## Tuning the volume per atom of ZnGaTlO4 (R3m) by share of Ga replaced by Al

Aim: find the share of Ga replaced by Al at which ZnGaTlO4 (R3m) has a volume per atom of 12.191 Å³, within 0.030 Å³. The runs use PBE in Quantum ESPRESSO. Only 0, 33.3, 66.7 and 100 % are on offer as run settings.

We begin at 33.3 %, which gives 12.570 Å³.

As the value is too high and a single run gives no direction, the next run is at 100 %. It comes out at 12.207 Å³.

That is within the tolerance of the target, so the search stops here after two runs.